Required biaxial strain in the (001) plane for a given band gap of MgZnSi2N4 (Pc)

The question is at which biaxial strain in the (001) plane the band gap of MgZnSi2N4 (Pc) reaches 3.32 eV, within 0.01 eV. I answer it with PBE+D3 calculations in SIESTA. Structural relaxation was done separately, with PBE, before the calculations reported here. For this check, calculations are possible at -1, 0, +1 and +2 % only, and I cannot add intermediate settings.

The first run, at 0 %, gives 3.48 eV. This is above the target, but one run alone does not show the trend. The second run, at +2 %, gives 3.32 eV. That meets the target within tolerance. I ended the search after two runs.